The task is to find the biaxial strain in the (11-20) plane that gives ZnTe (P6_422) a strain normal to the plane of −0.865 % within 0.200 %. Each run is an r2SCAN calculation in the unnamed code. We can run the calculations at -2.4, -1.2, +1.2 and +2.4 % and at no other setting.

Starting at +2.4 %, the result is −1.637 %.

So far the value is too low. The next setting follows from the fact that a crystal that is stretched in a plane usually gets thinner across it, which points to −1.2 %. Its result is 0.938 %.

From the last two runs, a linear estimate lands at about +1.3 %. At +1.2 %, the closest setting available, the result is −0.853 %.

That result is within the tolerance of the target, which ends the search.